### Identifying a crystal with the required volume per atom from among crystals of space group P2_1/c

Which of 12 crystals of space group P2_1/c has a volume per atom of 20.267 Å³, within 0.300 Å³? Candidates are calculated one by one, using PBE in VASP. The mean atomic mass of each candidate is already known and is listed below.

```
candidate   mean atomic mass (u)
CrSe2O6                       34
HfCrFeSn2                    105
Lu2SiO5                       57
YNbO4                         41
LiYO2                         32
CoAgSb4                      109
TaPO                          76
HfS2                          81
Na2CuSi2O6                    24
Lu2V3Ge4                      88
Nd2Ni3Si2                     74
Al9Ru2                        40
```

In crystals of space group P2_1/c, earlier calculations show the volume per atom tending to be larger when the mean atomic mass is higher. Candidates are chosen with this in mind. The first candidate is CrSe2O6, with a volume per atom of 15.069 Å³. Next comes HfS2, chosen for its higher mean atomic mass of 81 u because the last result was too low, and it yields 20.349 Å³. The result lies within tolerance of the target of 20.267 Å³, so the search closes with this crystal.